The question was which of these 10 crystals that contain fluorine has a minimum direct gap of 7.99 eV, give or take 0.30 eV. I ran the candidates one by one with r2SCAN+rVV10+SOC in the unnamed code.

The mean atomic mass is already known for every candidate. Here it is:

| candidate | structure | mean atomic mass (u) |
|---|---|---|
| RbAsF6 | R-3 | 34.3 |
| CaSiF6 | Fm-3m | 22.8 |
| CaHfF6 | Fm-3m | 41.6 |
| CaZrF6 | Fm-3m | 30.7 |
| CdPbPF | P4/nmm | 92.4 |
| CaSnF6 | Fm-3m | 34.1 |
| CaCdPF | P4/nmm | 50.6 |
| CaTiF6 | Fm-3m | 25.2 |
| CsAsF6 | R-3 | 40.2 |
| TlAsF6 | R-3 | 49.2 |

For crystals that contain fluorine, earlier results show a clear trend. A higher mean atomic mass usually means a smaller minimum direct gap. So I picked candidates with that in mind. CaZrF6 came first, with a result of 7.68 eV. The value was too low, so the next candidate needed a lower mean atomic mass. CaTiF6 has 25.2 u. Its result was 5.38 eV. The rule of thumb failed for CaTiF6. Its result moved away from the target, so mean atomic mass doesn't decide everything. The search went on. Since the result is below the target, the next candidate should have a lower mean atomic mass. We choose CaSiF6 (22.8 u), which gives 8.20 eV. This one fits, so I stopped here.